**Which of the crystals that contain iron has the wanted net spin moment per atom**

The target was a net spin moment per atom of 1.679 μB, within 0.050 μB, and the candidates were 10 crystals that contain iron. I calculated them one at a time with PBEsol in SIESTA. All structures had been relaxed with PBE first, and the calculations here were done on those. I started from the density of states near the Fermi level values that earlier calculations had produced for the candidates:

```
candidate  structure  DOS within 0.2 eV of the Fermi level (states/eV per atom)
Li2FeNiO4      I-4m2                                                      0.479
Fe3Co2Ni      P4/mmm                                                      1.046
Fe5Pd          P-3m1                                                      0.986
Fe3CoNi2        C2/m                                                      0.896
AlFeNiPt       F-43m                                                      1.015
Li2MnFeO4      I-4m2                                                      0.434
Fe2Pd3        I4/mmm                                                      0.999
Na2CrFeF6       C2/m                                                      0.734
FeCoNi          P2/m                                                      0.813
MnFe3Co2      P4/mmm                                                      0.831
```

In earlier results for crystals that contain iron, the net spin moment per atom was mostly larger when the density of states near the Fermi level was higher, which I used to pick the next candidate.

First I calculated Li2FeNiO4. Its net spin moment per atom was 0.457 μB.

Since the value was too low, I went for Fe3CoNi2, with a higher density of states near the Fermi level of 0.896 states/eV per atom. It came out at 1.777 μB.

Joining the last two results with a straight line gave about 0.865 states/eV per atom for the density of states near the Fermi level needed. I picked MnFe3Co2 (0.831 states/eV per atom), the nearest one left, and got 2.054 μB.

The step to MnFe3Co2 led away from the target, against expectation, so the density of states near the Fermi level did not tell the whole story. The search continued. Since the value was too high, I went for Na2CrFeF6, with a lower density of states near the Fermi level of 0.734 states/eV per atom. It came out at 0.760 μB.

A straight line through the last two results put the target at a density of states near the Fermi level of about 0.803 states/eV per atom. Of the crystals left, FeCoNi came nearest (0.813 states/eV per atom), and it gave 1.653 μB.

With this crystal inside the tolerance, the search was complete after five runs.